This section searches 9 crystals that contain cadmium for one whose band gap is 1.532 eV, within 0.080 eV. Each candidate is calculated in turn with r2SCAN in the unnamed code. Earlier calculations give the following formation energy for each of the candidates.

| candidate | formation energy (eV/atom) |
|---|---|
| KLuCdH6 (P3m1) | -0.089 |
| Mg5CdSe6 (Cm) | -1.349 |
| CdSiN2 (P-6m2) | 0.674 |
| Zn3Cd2Se2S3 (Cm) | -0.868 |
| Mg2Zn2CdTe5 (I-4m2) | -0.747 |
| CdPbS2 (P4/mmm) | -0.636 |
| ZnCd2Se3 (I2_12_12_1) | -0.663 |
| MgCdTe2 (Pmc2_1) | -0.811 |
| Cd2Pb2Te3Se (P3m1) | -0.457 |

Since earlier results for crystals that contain cadmium show that those with a higher formation energy mostly have a smaller band gap, the formation energy of each candidate offered a guide to where its band gap would lie.

For the first candidate, MgCdTe2, the calculated band gap is 2.063 eV. The result lies above the target. The next candidate therefore has a higher formation energy: Cd2Pb2Te3Se, at -0.457 eV/atom, which gives 1.550 eV. The crystal therefore meets the condition, and no further candidates need to be checked.